**Searching films that contain magnesium for a target surface energy**

Sought: a crystal among 13 films that contain magnesium with a surface energy of 2.046 J/m², to within 0.080 J/m². Calculations use r2SCAN+D3(BJ) in the unnamed code, one candidate after another.

Earlier calculations supply the mean nearest-neighbour distance for all candidates, which are listed here.

<table>
<tr><th>candidate</th><th>crystal structure</th><th>film</th><th>mean nearest-neighbour distance (Å)</th></tr>
<tr><td>Mg3N2(11-20)</td><td>R-3c</td><td>8.1 Å</td><td>2.031</td></tr>
<tr><td>Li2Mg(100)</td><td>Cmcm</td><td>4.9 Å</td><td>3.008</td></tr>
<tr><td>MgTiO3(11-20)</td><td>R3c</td><td>7.6 Å</td><td>1.872</td></tr>
<tr><td>Mg2V2O7(110)</td><td>C2/m</td><td>5.0 Å</td><td>1.759</td></tr>
<tr><td>MgZn2N2(11-20)</td><td>P-3m1</td><td>9.9 Å</td><td>1.928</td></tr>
<tr><td>MgHgTe2(110)</td><td>I-42d</td><td>13.7 Å</td><td>2.763</td></tr>
<tr><td>Mg2SnS3(10-10)</td><td>P-3m1</td><td>9.8 Å</td><td>2.479</td></tr>
<tr><td>MgZnHgTe3(100)</td><td>Imm2</td><td>11.2 Å</td><td>2.695</td></tr>
<tr><td>MgMoN2(11-20)</td><td>P6_3/mmc</td><td>7.2 Å</td><td>2.002</td></tr>
<tr><td>MgGeN2(11-20)</td><td>P3m1</td><td>9.7 Å</td><td>1.847</td></tr>
<tr><td>MgZn2Te3(100)</td><td>Imm2</td><td>10.9 Å</td><td>2.629</td></tr>
<tr><td>MgZnO2(010)</td><td>C2/m</td><td>4.5 Å</td><td>2.028</td></tr>
<tr><td>Mg3RuC4(100)</td><td>Immm</td><td>8.5 Å</td><td>1.790</td></tr>
</table>

Earlier results for films that contain magnesium show that those with a larger mean nearest-neighbour distance mostly have a lower surface energy, and this guides the choice.

The search starts with Li2Mg(100), which gives 0.569 J/m². Too low, so the search moves to a smaller mean nearest-neighbour distance. MgZn2Te3(100), at 2.629 Å, gives 0.450 J/m². MgZn2Te3(100) goes the wrong way, which shows that mean nearest-neighbour distance is not all that matters. The search continues from here. Since the value is too low, MgZn2N2(11-20) follows, with its smaller mean nearest-neighbour distance of 1.928 Å. The result is 2.051 J/m². This crystal is the one that was looked for, so the search ends here.